Matching a target substitution energy within aluminium-doped crystals that contain silicon

We calculate the substitution energy of 14 aluminium-doped crystals that contain silicon one by one with r2SCAN in VASP 6.6.1 until one reaches 1.683 eV within 0.100 eV.

The table shows the change in volume per atom of every candidate, taken from earlier calculations.

| candidate | crystal structure | defect | change in volume (%) |
|---|---|---|---|
| CoSi2 | fluorite | Al-doped, cell of 24 atoms | 3.7 |
| SiSnC2 | R3m | Al-doped, cell of 28 atoms | -2.2 |
| SiC | P6_3mc | Al-doped, cell of 32 atoms | 1.0 |
| Si5GeSn2 | R3m | Al-doped, cell of 32 atoms | 0.6 |
| Zn3Si2GeN6 | P31m | Al-doped, cell of 36 atoms | 0.3 |
| HfVSi | P4/nmm | Al-doped, cell of 24 atoms | 0.9 |
| Si7Ge6C | R3 | Al-doped, cell of 28 atoms | 0.7 |
| WSiC2 | P6_3mc | Al-doped, cell of 32 atoms | 1.0 |
| Si4SnC5 | Cm | Al-doped, cell of 30 atoms | 1.0 |
| FeCo2Si | Heusler | Al-doped, cell of 32 atoms | 1.4 |
| TiTaSi2 | P-6m2 | Al-doped, cell of 36 atoms | 0.4 |
| SiGe9 | I-4m2 | Al-doped, cell of 30 atoms | 0.4 |
| Si | Ia-3 | Al-doped, cell of 32 atoms | 0.3 |
| MoSiC2 | P3m1 | Al-doped, cell of 32 atoms | 1.0 |

For aluminium-doped crystals that contain silicon, earlier results show that the substitution energy mostly rises with the change in volume per atom, with a larger change in volume per atom giving a higher substitution energy. This steers the search.

1. Our first calculation, for Al-doped CoSi2, yields a substitution energy of 2.522 eV.
2. Too high. We therefore turn to Al-doped FeCo2Si, whose change in volume per atom is smaller at 1.4 %, and obtain 1.829 eV.
3. By linear estimate from the last two results, the target lies near a change in volume per atom of 0.9 %. The closest remaining candidate, Al-doped HfVSi at 0.9 %, gives 1.694 eV.

This crystal is the one the search looks for, so it ends here.